## Which biaxial strain in the (010) plane gives TiVO4 (Pc) the right strain normal to the plane

At which biaxial strain in the (010) plane does TiVO4 (Pc) reach a strain normal to the plane of -2.17 %, within 0.30 %? We answer that by running PET-OMat-S calculations in UPET 0.3.1. The runs are limited to -3, -1.5, +1.5 and +3 %, with nothing in between.

At -3 %, the result is 3.15 %. We know that a crystal that is stretched in a plane usually gets thinner across it. With the current value too high, the sensible next step is +1.5 %, and that gives -1.62 %.

The last step helped but fell short. Going on to +3 %, we get -3.01 %. The target of -2.17 % lies between the results for +1.5 % and +3 %, which are neighbouring settings, but neither one is within the tolerance. The closer of the two is +1.5 %, at -1.62 %. A straight line between the two results would hit the target at about +2.1 %.